We want to find, among 14 crystals of space group Pm that contain tin, one with a mean nearest-neighbour distance of 2.870 Å, give or take 0.040 Å. Candidates are calculated one after another with r2SCAN in VASP. For every candidate, the mean atomic mass is known in advance and is listed below.

| candidate | mean atomic mass (u) |
|---|---|
| Cu3Ag3Sn2 | 94.0 |
| Si11Sn5 | 56.4 |
| GaGeSnSb3Te8 | 117.7 |
| CuAg5Sn2 | 105.0 |
| Si5GeSnC5 | 32.7 |
| Cu2AgPd3Sn2 | 99.0 |
| Si5Sn7 | 80.9 |
| Ge5Sn2C5 | 55.1 |
| Nb3Co3Si2GeSn | 70.3 |
| Si2SnN4 | 33.0 |
| Ge2SnN4 | 45.7 |
| WSnO5 | 54.6 |
| Si5Ge2SnC4 | 37.7 |
| Si3Sn3N8 | 39.5 |

In earlier work on crystals of space group Pm that contain tin, the mean nearest-neighbour distance has generally been larger where the mean atomic mass is higher, so we pick candidates with that in mind.

The search begins with Nb3Co3Si2GeSn, giving 2.382 Å. The result is too low. Choosing a higher mean atomic mass, we take CuAg5Sn2, whose mean atomic mass is 105.0 u, and get 2.878 Å. That makes this the crystal we were after, and the search is complete.